For FePdAs2Se2 (P2_1), we vary the pressure until the lattice parameter b matches 5.78 Å within 0.01 Å. All runs use PBEsol in VASP 6.6.1. The available settings are limited to 0, 2.5, 5, 7.5 and 10 GPa.

The first run, at 0 GPa, gives 5.84 Å.

The current value is too high. Since pressure usually shortens the lattice parameters, the next run uses 5 GPa and gives 5.77 Å.

This satisfies the tolerance, and the search concludes.

Interpolation between the runs gives about 4.29 GPa as the setting for exactly 5.78 Å.